Volume per atom among crystals of space group P-4m2

Among 15 crystals of space group P-4m2, one is sought whose volume per atom equals 10.96 Å³ to within 0.80 Å³. Candidates are calculated in turn with PBE, using VASP. As a guide, the table below gives the mean atomic mass, which is known for every candidate:

```
candidate    mean atomic mass (u)
ZrHf2SiO8                    50.4
KNaPbP2                      66.2
TiNbSe4                      76.1
AlGa3Sb4                     90.4
LiNd2AgP4                    65.9
Tb2MnFe3Ge4                  83.1
La2GaAgSb4                  117.8
FeNi3Pd3Pt                   93.3
AlIn5P6                      65.6
V4Ni3P8                      41.8
LaNbO4                       49.3
LiNd2AgBi4                  154.9
FeNi3CuPt3                  110.1
Zr4Ni3As8                    76.0
HfVO4                        48.9
```

The choice follows a trend seen in earlier results for crystals of space group P-4m2, in which a higher mean atomic mass mostly goes with a larger volume per atom.

1. For La2GaAgSb4, the first candidate, the calculation yields 27.35 Å³.
2. This is too high, so a crystal with a lower mean atomic mass is taken next: ZrHf2SiO8, whose mean atomic mass is 50.4 u. It gives 10.87 Å³.

Its value lies within the tolerance, and this crystal is accordingly the one that was sought. The search required two runs.